Runs with PET-MAD-S 1.6 in UPET 0.3.1 are used to pin down the biaxial strain in the (11-20) plane at which the mean nearest-neighbour distance of InBSbN (P3m1) equals 1.8926 Å, to within 0.0005 Å. Worth bearing in mind that runs are limited to -0.75, 0, +0.75 and +1.5 %.

At 0 % the calculation returns 1.8884 Å. +1.5 % was chosen next because stretching a crystal usually moves its atoms apart and the last value was too low. It comes out at 1.8928 Å. That is near enough to 1.8926 Å. Search finished after two runs.